## Target volume per atom for CoNi3Si8 (Pm-3m): search over biaxial strain in the (111) plane

Calculations with PBE in VASP are used to determine the biaxial strain in the (111) plane at which the volume per atom of CoNi3Si8 (Pm-3m) equals 13.00 Å³, within 0.01 Å³. Calculations are available only at the following settings: -1.5, -1, -0.5 and 0 %.

The search starts at -1.5 %, with a result of 12.90 Å³. It is known that stretching a crystal usually gives it more volume. As the value was too low, the search moved to -1 %, and the result was 12.99 Å³. The result agrees with the target of 13.00 Å³ within the tolerance, so no further runs were made.